Adjusting share of Ga replaced by Al to set the lattice parameter a of Ga2O3 (R-3c)

The question was at which share of Ga replaced by Al the lattice parameter a of Ga2O3 (R-3c) reached 4.87 Å, within 0.01 Å. It was answered with PET-OMat-S calculations in UPET 0.3.1. Runs were available for 0, 25, 50, 75 and 100 %, and only for these.

The first run, at 25 %, gave 5.00 Å.

The first value exceeded the target, and a second run at 0 % was needed to find the direction. It gave 5.07 Å.

A linear estimate from the last two runs put the target at about 71 %. The run was made at 75 %, the closest setting available, and gave 4.87 Å.

With this the target of 4.87 Å was met within the tolerance, and the search stopped.